Calculations with GFN1-xTB in tblite 0.8.0 are used to find a pressure for GaAlAs2 (P3m1). At that setting, the density should equal 4.626 g/cm³ within 0.020 g/cm³. Runs are possible at 0, 2, 4 and 8 GPa, and at no other setting.

A first calculation at 0 GPa yields 4.488 g/cm³.

The current value is too low. We recall that pressure raises the density. This points to 2 GPa as the next setting, and the calculation gives 4.625 g/cm³.

This lies within the tolerance of the target, so the search ends.